## The minimum direct gap across crystals that contain zinc and a match to the target

My goal was to find, among 13 crystals that contain zinc, one whose minimum direct gap comes to 1.80 eV within 0.10 eV. I ran PBE calculations in CP2K 2026.2 for one candidate at a time.

From earlier calculations, the formation energy of each candidate is already known:

| candidate | structure | formation energy (eV/atom) |
|---|---|---|
| Mg3ZnO4 | C2/m | -2.34 |
| CaMgZnN2 | P2/c | -0.60 |
| ZnCdSe2 | P-4m2 | -0.67 |
| Zn2WGeO6 | R3 | -1.59 |
| ZnCd4Te3Se2 | Imm2 | -0.51 |
| ZnSnP2 | I-42d | -0.21 |
| Zn3WPb3Sb2O14 | P321 | -1.31 |
| HfZn2GeO6 | R3 | -2.05 |
| CaZn3Cd2O6 | P3m1 | -1.42 |
| Zn3PbTe2Se2 | R3m | -0.36 |
| Na2ZnGeO4 | C2/m | -1.57 |
| ZnGa2O4 | spinel | -1.75 |
| ZnPb3S4 | R-3m | -0.48 |

For crystals that contain zinc, previous results suggest that a higher formation energy tends to mean a smaller minimum direct gap, and I picked candidates accordingly. First up was ZnPb3S4, at 0.39 eV. Too low. Next I took CaZn3Cd2O6, whose formation energy is lower (-1.42 eV/atom), and got 0.46 eV. As the last result was too low, the search moved to a lower formation energy and took Mg3ZnO4 (-2.34 eV/atom), giving 3.47 eV. Following a straight line through the last two results, the target lies at a formation energy of about -1.83 eV/atom. The nearest crystal left is ZnGa2O4 (-1.75 eV/atom), and its result was 2.45 eV. Too high. Next I took Na2ZnGeO4, whose formation energy is higher (-1.57 eV/atom), and got 1.82 eV. So this one fits, and I did not need to look further.